## Finding the thickness of a film with (11-20) faces that gives HfTaN2 (P-6m2) a chosen work function

This example asks at which thickness of a film with (11-20) faces the work function of HfTaN2 (P-6m2) equals 3.883 eV, to within 0.002 eV. We answer it by calculations in SIESTA with vdW-DF2. Before these calculations, the structures had been relaxed with another method, PBE. Calculations are available only at the following settings: 4.6, 6.1, 7.6 and 9.1 Å.

At 4.6 Å, the first calculation gives 3.743 eV. Since the first run already sat at one end of the range of settings and its value was too low, the remaining candidates all lie on one side of it. Of these, 6.1 Å comes next, and it gives 3.797 eV. The change was in the right direction but not large enough. So we move further, to 7.6 Å, which gives 3.882 eV. This is within the tolerance of the target, so the search ends here.